We look for a crystal among 10 films with (001) faces whose electron affinity is 4.4 eV, to within 0.2 eV. Each candidate is calculated in turn, using PBE+D3(BJ) in GPAW 26.7.0. The geometries used here come from an earlier relaxation with PBEsol. For each candidate, the band gap is already available from earlier calculations. These values are collected in the following table.

| candidate | crystal structure | film | band gap (eV) |
|---|---|---|---|
| SiGeO4(001) | P2_1/c | 7.0 Å | 2.9 |
| GeO2(001) | rutile | 11.6 Å | 0.5 |
| LiF(001) | rock salt | 16.0 Å | 6.8 |
| Na2CdSnS4(001) | I-42m | 13.1 Å | 0.7 |
| GeSnO4(001) | P2_1/c | 9.8 Å | 0.9 |
| GaInO3(001) | C2/m | 11.8 Å | 0.6 |
| NaPF6(001) | Fm-3m | 7.8 Å | 7.2 |
| LiSbS2(001) | C2/c | 5.5 Å | 0.7 |
| SiO2(001) | P4_12_12 | 8.8 Å | 3.7 |
| CaBr2(001) | Pnnm | 4.3 Å | 4.9 |

For films with (001) faces, earlier results link the band gap and the electron affinity. Where the band gap is larger, the electron affinity is mostly smaller. This guides the selection.

Candidate one is GeSnO4(001). Its calculated electron affinity is 6.6 eV. The value is above the target. The next candidate needs a larger band gap. SiO2(001) has 3.7 eV and gives 4.3 eV. This matches the target of 4.4 eV within the tolerance. It is the crystal that was sought.